Using PBEsol in Quantum ESPRESSO 7.5, we searched for the share of Ag replaced by Pd at which InAg3Au (Cm) has a density of states near the Fermi level of 0.334 states/eV per atom, within 0.010 states/eV per atom. Only 0, 16.7, 50, 83.3 and 100 % are available as settings for the runs.

A first calculation at 16.7 % yields 0.302 states/eV per atom. The value is too low, and one run does not show which way to go. A run at 83.3 % gives 0.460 states/eV per atom.

The results at 16.7 % and 83.3 % bracket the target. A run at 50 %, between them, gives 0.328 states/eV per atom. This meets the target within the tolerance. The search required three runs. From interpolation between the runs, we estimate that 0.334 states/eV per atom is met exactly at about 51.5 %.